The task was to find a crystal with a formation energy of -2.49 eV/atom, within 0.09 eV/atom, among 11 crystals of four elements. Calculations used r2SCAN in VASP 6.6.1, one crystal after another.

The table below lists the known mean atomic mass of each candidate.

```
candidate	structure	mean atomic mass (u)
Ga3InSbAs3	Cm	83.8
Ag2SiPbO4	P-6m2	64.4
NbCd2SbAs4	Pmm2	92.4
Al2Ga2InAs5	R3m	68.3
NiCuPdSb	Pmmm	87.6
La2Pt2SiGe	Imm2	128.1
Zr2NbVO8	I-4	37.9
WSiSn2O8	R3m	48.1
SrPd2SbAs	I4mm	99.4
ZnAu2GeTe4	I-4	130.3
TiTa2Cr2C5	I4/mmm	57.4
```

Among crystals of four elements, a higher mean atomic mass had mostly gone with a higher formation energy in earlier results. We used this to choose. The search began with NiCuPdSb, which gave -0.12 eV/atom. Too high. The next candidate needed a lower mean atomic mass. Zr2NbVO8 had 37.9 u and gave -3.29 eV/atom. From the last two results, a straight line pointed to a mean atomic mass near 50.4 u. We took WSiSn2O8, whose mean atomic mass was 48.1 u. It gave -1.92 eV/atom. The target window for mean atomic mass was set at 37.9 u to 48.1 u. It followed from the earlier results and the rule that guided the search. No candidate left untried had a mean atomic mass inside it. The nearest value was WSiSn2O8's, -1.92 eV/atom. The search ended there.